Among 11 crystals that contain tin, a crystal with a bulk modulus of 30.7 GPa ± 5.0 GPa is sought. Candidates are calculated one after another using MACE 0.3.16 at the MACE-MPA-0 level.

For each candidate, the volume per atom has been obtained in earlier calculations. These values are listed here.

```
candidate          volume per atom (Å³)
Zn3CdSn2O8 (Imm2)                12.739
Ge7Sn (P3m1)                     24.875
SrSnPb (P6_3/mmc)                34.572
MgSi2SnO7 (C2)                   11.633
ZnSnO3 (R32)                     11.843
CuSnP2 (I-42d)                   21.846
MnRh2Sn (Heusler)                15.642
Fe3Mo3Sn2 (R-3m)                 14.901
Cu4SiSnTe6 (Cm)                  28.121
Cd4SiSnO8 (I-4)                  15.314
KBa2Na3Sn2O8 (P1)                16.765
```

The choice of candidates is guided by earlier results for crystals that contain tin, in which a larger volume per atom mostly goes with a lower bulk modulus.

Zn3CdSn2O8 was calculated first and yielded 134.8 GPa.

To bring the value down, the search moved to a larger volume per atom: Ge7Sn, with 24.875 Å³, gave 67.2 GPa.

As the last result is too high, Cu4SiSnTe6, with a larger volume per atom (28.121 Å³), was calculated next and gave 46.4 GPa.

Since the value was above the target, SrSnPb was tried next, with a larger volume per atom of 34.572 Å³. The result was 30.5 GPa.

This crystal reproduces 30.7 GPa within the tolerance and is therefore the one that was looked for.